## Screening of crystals that contain tantalum for a specified elastic constant C44

Among 9 crystals that contain tantalum, the crystal with an elastic constant C44 of 27.93 GPa, within 5.00 GPa, was searched for by calculating candidates individually with PET-OMat-S in UPET. For reference, the previously calculated formation energy of each candidate is given in the table.

| candidate | formation energy (eV/atom) |
|---|---|
| ZrTa5C6 (P-3m1) | -0.7045 |
| TaNbCr2C2 (P3m1) | -0.2463 |
| Ta2Nb2C3 (I4/mmm) | -0.6142 |
| ScTaGe2Te2 (P4mm) | -0.5216 |
| TiTa4N5 (P-6m2) | -1.2798 |
| TaAl2C2 (P6_3/mmc) | -0.1632 |
| Ta4NbC4 (I4/m) | -0.6710 |
| TaCoNiRu (F-43m) | -0.0250 |
| Ta8Si7C (Fm-3m) | -0.0832 |

In previous work on crystals that contain tantalum, crystals with a higher formation energy were found for the most part to have a lower elastic constant C44. This observation informed the order in which candidates were examined.

The initial candidate was TaAl2C2, whose elastic constant C44 came out at 35.83 GPa. To lower the value, a candidate with a higher formation energy was selected. Ta8Si7C, with -0.0832 eV/atom, gave 26.89 GPa. This crystal thus satisfies the target of 27.93 GPa and concludes the search.